Which biaxial strain in the (010) plane gives Cd7Te2Se2S3 (Imm2) a volume per atom of 30.02 Å³, within 0.03 Å³? Each run is a SevenNet-l3i5 calculation in SevenNet. Calculations can be done at -1, -0.5, 0, +0.5 and +1 % only.

First run at 0 %: 29.85 Å³.

Current value: too low. It is known that stretching a crystal usually gives it more volume. This points to +0.5 % as the next setting, and it gives 30.00 Å³.

That is near enough to 30.02 Å³, so the search ends after two runs.